Problem: find the biaxial strain in the (001) plane for which the calculated volume per atom of SiGe3 (P-4m2) lies within 0.05 Å³ of 22.82 Å³. Method: PBEsol, in GPAW 26.7.0. Only the following settings are available for runs: 0, +1.2, +2.4 and +3.6 %.

We begin at 0 % and obtain 22.18 Å³. Our current result is too low. We know that stretching a crystal usually gives it more volume, and this tells us to move to +2.4 %. There the value is 22.81 Å³. That is within the tolerance, and the search is complete.